# Searching films that contain magnesium for a given surface energy

Here the aim is to find, among 12 films that contain magnesium, one with a surface energy of 0.445 J/m², within 0.040 J/m². The calculations use PBE in Quantum ESPRESSO 7.5 and cover one candidate at a time. The following table collects known values. It lists the mean nearest-neighbour distance of each candidate, as found in earlier calculations.

\begin{tabular}{lrrr}
\hline
candidate & crystal structure & film & mean nearest-neighbour distance (Å) \\
\hline
MgHg2(100) & I4/mmm & 7.8 Å & 2.984 \\
MgZn4CdO6(010) & Cm & 15.1 Å & 1.984 \\
MgZnO2(10-10) & R-3m & 3.5 Å & 1.987 \\
MgTi2O5(001) & Cmcm & 15.2 Å & 1.868 \\
MgTe(10-10) & wurtzite & 16.0 Å & 2.776 \\
MgSnO3(0001) & R-3 & 4.8 Å & 1.953 \\
Sr2MgB2O6(100) & C2/m & 4.0 Å & 1.660 \\
MgS(10-10) & P6\_3mc & 7.0 Å & 2.398 \\
MgPb(001) & C2/m & 10.7 Å & 3.139 \\
Mg3Au(0001) & P6\_3/mmc & 12.9 Å & 2.771 \\
MgCd(110) & Pmma & 5.5 Å & 2.963 \\
Mg3Zn2O5(100) & C2/m & 8.7 Å & 1.998 \\
\hline
\end{tabular}

The choice is guided by earlier results. For films that contain magnesium, those with a larger mean nearest-neighbour distance mostly show a lower surface energy.

The search starts with Mg3Au(0001). It gives 0.866 J/m². The value is too high. So the search moves to a larger mean nearest-neighbour distance. The next candidate is MgPb(001) (3.139 Å), which gives 0.374 J/m². On a straight line through the last two points, the target lies at a mean nearest-neighbour distance of about 3.086 Å. MgHg2(100), with 2.984 Å, is nearest among those left. Its result is 0.432 J/m². This is the crystal that was looked for. The search ends here.